Biaxial strain in the (0001) plane as a control parameter for the in-plane stress of Li8WO6 (R-3)

The biaxial strain in the (0001) plane at which the in-plane stress of Li8WO6 (R-3) reaches -3.8 GPa, within 0.6 GPa, was determined from PBEsol calculations performed with VASP 6.6.1. No runs are possible at settings other than -3, -1.5, +1.5 and +3 %.

A value of 3.0 GPa resulted from the initial run at +1.5 %. The value obtained so far was too high. Since more stretching needs more tensile stress, the search moved to -3 %, which gave -7.4 GPa.

Linear estimation from the last two runs gives approximately -1.4 %. The calculation was therefore performed at -1.5 %, the nearest setting available, and gave -3.5 GPa. The deviation from the target of -3.8 GPa is smaller than the tolerance, and the search was stopped at this point.